Locating the biaxial strain in the (001) plane at which Al4CuRu (P4/mmm) attains a required mean nearest-neighbour distance

At which biaxial strain in the (001) plane does the mean nearest-neighbour distance of Al4CuRu (P4/mmm) come to 2.5317 Å within 0.0010 Å? This was determined from a series of PBEsol calculations performed with CP2K. Runs are available at 0, +0.75, +1.5 and +2.25 % and at no other settings.

A calculation at 0 % gives a value of 2.5187 Å. Because stretching a crystal usually moves its atoms apart, a result that is too low points towards +0.75 %. The calculation at that setting gives 2.5247 Å. The last two values, joined by a straight line, point to about +1.62 %. Since +1.5 % is the closest available setting, it was used next and gives 2.5313 Å. With the target of 2.5317 Å now matched within the tolerance, the search ends after three runs.